Finding the thickness of a film with (110) faces at which RuO2 (rutile) reaches a target density of states near the Fermi level

The question: at which thickness of a film with (110) faces does the density of states near the Fermi level of RuO2 (rutile) reach 0.773 states/eV per atom, within 0.010 states/eV per atom? We answer it with r2SCAN calculations in the unnamed code. Only 6.3, 9.5, 12.6 and 15.8 Å can be used as settings.

The first run is at 12.6 Å. It gives 0.617 states/eV per atom. This is too low. One run does not show which way to go. So a second run is made at 9.5 Å. It gives 0.680 states/eV per atom. The last step went the right way, but not far enough. So we go further, to 6.3 Å. This gives 0.768 states/eV per atom. The tolerance is met, and no further run is needed.